**Pressure needed for a given volume per atom in ZrTi3Si4 (Pm)**

For ZrTi3Si4 (Pm), the pressure is sought at which the volume per atom comes to 15.47 Å³ (within 0.04 Å³). The runs use PET-OMat-S in UPET 0.3.1. The accessible settings are limited to 0, 2, 4 and 8 GPa.

First run: 0 GPa, giving 15.71 Å³. So far the value is too high, and pressure lowers the volume per atom. Hence the next run uses 2 GPa. Result: 15.49 Å³. The target 15.47 Å³ is met within the tolerance, and the search ends.